Biaxial strain in the (001) plane as a control on the volume per atom of Fe7Pd6Pt (P4/mmm)

This search targets a volume per atom of 13.13 Å³, within 0.01 Å³, for Fe7Pd6Pt (P4/mmm). The variable is the biaxial strain in the (001) plane, and PBEsol calculations in VASP supply each value. Runs are available at -0.75, 0, +0.75 and +1.5 % and at no other settings.

The first run, at 0 %, gives 13.22 Å³.

The current result is too high, and stretching a crystal usually gives it more volume. The next run therefore uses -0.75 % and yields 13.13 Å³. The value now falls within the tolerance, which ends the search after two runs.